SiGe (Amm2): search over biaxial strain in the (100) plane for a target mean nearest-neighbour distance

Target for SiGe (Amm2): a mean nearest-neighbour distance of 2.4647 Å, within 0.0020 Å. I change the biaxial strain in the (100) plane and calculate each setting with GFN1-xTB in tblite. For this, I am restricted to runs at -1.2, 0, +1.2 and +2.4 %.

At -1.2 % the result is 2.4352 Å.

Result is too low. From physics, stretching a crystal usually moves its atoms apart. Next I ran +1.2 %, and it gave 2.4634 Å.

That matches 2.4647 Å within tolerance. Done.